## The maximum zone-centre phonon frequency without LO shift of crystals that contain scandium compared with a target value

Which of 10 crystals that contain scandium has a maximum zone-centre phonon frequency without LO shift of 580 cm⁻¹, within 20 cm⁻¹? The maximum zone-centre phonon frequency without LO shift is calculated with PET-OMAD-S in UPET, one candidate at a time.

Earlier calculations give the mean nearest-neighbour distance for every candidate, as listed below.

```
candidate  structure  mean nearest-neighbour distance (Å)
YSc3P4          R-3m                                 2.66
ScAu4           I4/m                                 2.85
YSc2InN4      I4/mmm                                 2.29
ScNbSe3          R-3                                 2.62
ScVO4           Cmcm                                 1.77
MgScTe2I        P2/m                                 2.87
ScTaMo2         P2/m                                 2.74
ScTaB4          Pmmm                                 2.00
Sc3GaN4       I4/mmm                                 2.19
ScWO4           Cmmm                                 1.97
```

To choose among the candidates, we use what earlier results for crystals that contain scandium show: a larger mean nearest-neighbour distance mostly comes with a lower maximum zone-centre phonon frequency without LO shift.

For ScVO4, the first candidate, the calculated maximum zone-centre phonon frequency without LO shift is 921 cm⁻¹.

The value is too high. A larger mean nearest-neighbour distance should help, so YSc2InN4 (2.29 Å) is next. Its result is 546 cm⁻¹.

A linear estimate from the last two results places the target near a mean nearest-neighbour distance of 2.24 Å. The closest remaining candidate is Sc3GaN4, at 2.19 Å. It gives 576 cm⁻¹.

This crystal is the one that was looked for, so the search ends here.